### Locating a wanted minimum direct gap among crystals of space group P-3m1

The minimum direct gap of 8 crystals of space group P-3m1 is calculated one by one with MS2 in GPAW until one comes within 0.1 eV of 1.1 eV. The crystal structures had been relaxed with rev-vdW-DF2 before these calculations. The table below gives the known mean atomic mass of each candidate.

```
candidate    mean atomic mass (u)
Sc2Ge2S5                     43.9
Sc4GeTe7                     95.5
Ge2As2Te5                   103.7
Ge2Sb2Te5                   114.1
GeBi4Te7                    150.1
Sc2Ge2Te5                    97.0
Ge2Sb2S5                     61.0
GeBi2Sb2Te7                 135.6
```

Since earlier results for crystals of space group P-3m1 show that those with a higher mean atomic mass mostly have a smaller minimum direct gap, the mean atomic mass of each candidate offered a guide to where its minimum direct gap would lie. Starting with GeBi4Te7, the calculation gives 0.4 eV. With the value too low, a candidate with a lower mean atomic mass follows. Sc4GeTe7, whose mean atomic mass is 95.5 u, gives 1.2 eV. This matches the target of 1.1 eV, so the search stops with this crystal.